Goal: find which of 12 crystals with the Heusler structure that contain tin has a maximum atomic spin moment of 3.053 μB, within 0.100 μB. We calculate the maximum atomic spin moment one candidate at a time with PBE in VASP 6.6.1.

For each candidate, the mean nearest-neighbour distance is already known from earlier calculations. The table collects these values.

\begin{tabular}{lr}
\hline
candidate & mean nearest-neighbour distance (Å) \\
\hline
Co2AgSn & 2.6717 \\
FeRu2Sn & 2.6935 \\
MnNi2Sn & 2.6237 \\
MnRh2Sn & 2.7251 \\
Mn2FeSn & 2.6614 \\
CoRu2Sn & 2.6823 \\
TiCo2Sn & 2.6365 \\
MnAg2Sn & 2.9008 \\
VCo2Sn & 2.6059 \\
Ni2ReSn & 2.6416 \\
NiRh2Sn & 2.6828 \\
Li2MnSn & 2.7837 \\
\hline
\end{tabular}

For crystals with the Heusler structure that contain tin, earlier results link a larger mean nearest-neighbour distance to a larger maximum atomic spin moment in most cases. That guides which candidate comes next.

1. First candidate: Li2MnSn. Its maximum atomic spin moment comes out at 3.987 μB.
2. Too high. We pick MnRh2Sn with a smaller mean nearest-neighbour distance of 2.7251 Å and obtain 3.802 μB.
3. Since the value is too high, we try NiRh2Sn, which has a smaller mean nearest-neighbour distance (2.6828 Å). Result: 0.641 μB.
4. The linear estimate from the last two results points to a mean nearest-neighbour distance near 2.7151 Å. The closest remaining candidate is FeRu2Sn, at 2.6935 Å. Result: 3.107 μB.

This crystal is the one the search looks for, so it stops here.